Using the unnamed code with r2SCAN, I looked for the biaxial strain in the (010) plane at which the band gap of SnSiO4 (P2) came to 2.778 eV, allowing a deviation of 0.007 eV. I used structures that had been relaxed beforehand with PBEsol. The set of settings open to calculation was 0, +0.8, +1.6 and +2.4 %, and nothing else.

At +0.8 %, the first result was 2.796 eV. Too high, and one point was not enough to know the direction. A second run at 0 % gave 2.838 eV. Wrong direction. The next run, at +2.4 % on the other side, gave 2.727 eV. Drawing a straight line through the last two results put the target at roughly +1.30 %, so I ran the closest available setting, +1.6 %. It gave 2.759 eV. I stopped once it was clear that no setting would work. +0.8 % and +1.6 % are neighbours, and their results enclosed 2.778 eV, but neither came within the tolerance. A straight line through the two results crosses the target at about +1.19 %. The closest actual result was 2.796 eV, for +0.8 %.

Below is the full list of runs, in the same order as they were made.

```
strain (%)  band gap (eV)
0.8                 2.796
0                   2.838
2.4                 2.727
1.6                 2.759
```